Finding a target formation energy among crystals that contain zinc

We search 12 crystals that contain zinc for a formation energy of −0.94 eV/atom within 0.10 eV/atom, running MACE-MPA-0+D3(BJ) in MACE on one candidate after another.

For each candidate, the volume per atom is known from earlier calculations and appears in the following table.

| candidate | volume per atom (Å³) |
|---|---|
| MgZn4Cd3O8 (P3m1) | 13.66 |
| Zn3Al2GaTl3O12 (Cm) | 12.21 |
| La2ZnSiO6 (P4/mmm) | 11.29 |
| ZnSnO2 (P4/nmm) | 14.86 |
| MgZnPbS3 (Imm2) | 19.87 |
| La2ZnO4 (I4/mmm) | 13.73 |
| Zn3BeO4 (P3m1) | 10.86 |
| MgZnCdO3 (Cm) | 13.34 |
| Cs2Zn3SeN2 (P6/mmm) | 28.36 |
| Mg3Zn5O8 (P3m1) | 12.03 |
| ZnSnAs2 (I-42d) | 25.29 |
| ZnAl2GeN4 (Pm) | 11.17 |

Earlier results for crystals that contain zinc show that a larger volume per atom mostly goes with a higher formation energy. This guides the choice of the next candidate. The search begins with MgZn4Cd3O8. Its formation energy comes out at −1.54 eV/atom. Too low. The next choice is MgZnPbS3, with a larger volume per atom of 19.87 Å³, and it returns −0.85 eV/atom. This crystal fits the target of −0.94 eV/atom, and the search stops here.